Using VASP with HSE06, we search for the share of S replaced by Te giving CuInS2 (I-42d) a mean nearest-neighbour distance of 2.67 Å, within 0.01 Å. Only the settings 0, 25, 50, 75 and 100 % are available for runs.

A first run at 25 % returns 2.41 Å. That is too low, and one run does not show which way to go, so a second run follows at 0 %. It gives 2.38 Å. The result moved away from the target. Going the other way, 50 % gives 2.45 Å. Not far enough yet. The next run, at 75 %, yields 2.48 Å. Going further in the same direction, 100 % returns 2.66 Å. Since this falls within the tolerance, no further run is needed.

For reference, all runs appear in the following table in order of execution.

| share replaced (%) | mean nearest-neighbour distance (Å) |
|---|---|
| 25 | 2.41 |
| 0 | 2.38 |
| 50 | 2.45 |
| 75 | 2.48 |
| 100 | 2.66 |